We search 11 crystals of two elements for a crystal with a minimum direct gap of 1.324 eV, accepting deviations up to 0.200 eV. Each candidate is calculated separately with HSE06 in Quantum ESPRESSO. Before these calculations, the crystal structures had been relaxed with PBE. The candidates are listed below together with their mean atomic mass, which is known beforehand.

| candidate | mean atomic mass (u) |
|---|---|
| SiC (P3m1) | 20.0 |
| KH (rock salt) | 20.1 |
| BaS (rock salt) | 84.7 |
| BaS (P6_3/mmc) | 84.7 |
| SrCl2 (fluorite) | 52.8 |
| BaS (zinc blende) | 84.7 |
| Na2S (antifluorite) | 26.0 |
| MgF2 (fluorite) | 20.8 |
| YCl3 (ReO3 type) | 48.8 |
| CdS (zinc blende) | 72.2 |
| OsSi (P2_13) | 109.2 |

Among crystals of two elements, a higher mean atomic mass has in earlier results mostly gone together with a smaller minimum direct gap. The search uses this to decide which candidate to try. The search starts with BaS (zinc blende), whose minimum direct gap is calculated to be 4.321 eV. To bring the value down toward the target, a crystal with a higher mean atomic mass is chosen next: OsSi, at 109.2 u, which gives 1.210 eV. This lies within the tolerance around the target of 1.324 eV, so this crystal is the one sought, found after two runs.